Here, PBE calculations in VASP 6.6.1 locate the biaxial strain in the (010) plane that gives Ca3MgF8 (Cmmm) a minimum direct gap of 6.640 eV to within 0.020 eV. Only the settings -3, -2, -1 and 0 % are available for this search.

The initial setting is 0 %, and the result is 6.507 eV. The first result, from a setting at the end of the range, lies below the target. The remaining settings all lie on one side, and the search picks −1 % from them. This run returns 6.630 eV. This result is close enough to 6.640 eV, and the search ends after two runs.